Calculations with PET-MAD-S 1.6 in UPET 0.3.1 were run for Zn2TeSe (R3m) to find the biaxial strain in the (0001) plane giving a volume per atom of 24.748 Å³, within 0.090 Å³. Runs were limited to -2.4, -1.2, 0, +1.2 and +2.4 %, and the answer was sought among these settings only.

The first run, at 0 %, gave 25.576 Å³.
Because stretching a crystal usually gives it more volume, a value that was too high pointed towards −2.4 %. The run at −2.4 % gave 24.721 Å³.
This was close enough to the target, and we stopped the search at that point.